This search looks among 13 crystals of three elements for one with a density of 11.274 g/cm³, within 0.300 g/cm³. Candidates are calculated one by one with r2SCAN in the unnamed plane-wave code. The mean atomic mass is known for all candidates. It is listed below.

| candidate | structure | mean atomic mass (u) |
|---|---|---|
| ZrSiO4 | Cmmm | 30.6 |
| Zn4TeS3 | P-43m | 60.7 |
| Ca2MgS3 | Cc | 33.4 |
| ZrSi3C4 | P3m1 | 27.9 |
| ZrTa3C4 | P2_1/m | 85.3 |
| V2GaC | R3m | 45.9 |
| Fe8Si7Ge | R3 | 44.7 |
| AlGaO3 | I4/mcm | 28.9 |
| In6As5N | P31m | 89.8 |
| LaAg3B2 | P6/mmm | 80.7 |
| PdSnH6 | R-3 | 28.9 |
| InAuPd | half-Heusler | 139.4 |
| TaMo3N4 | C2/m | 65.6 |

For crystals of three elements, earlier results link the mean atomic mass and the density. A higher mean atomic mass mostly means a higher density. The choice of candidates follows this rule. For LaAg3B2, the first candidate, the calculated density is 8.349 g/cm³. This is too low, so the next candidate has a higher mean atomic mass: In6As5N, with 89.8 u. It gives 5.775 g/cm³. This goes against the rule of thumb. In6As5N moved the result away from the target, so other factors besides the mean atomic mass matter. The search continues. Since the value is too low, we move to a higher mean atomic mass. The candidate is InAuPd (139.4 u), which gives 11.137 g/cm³. This is the crystal we were looking for. No more candidates are needed.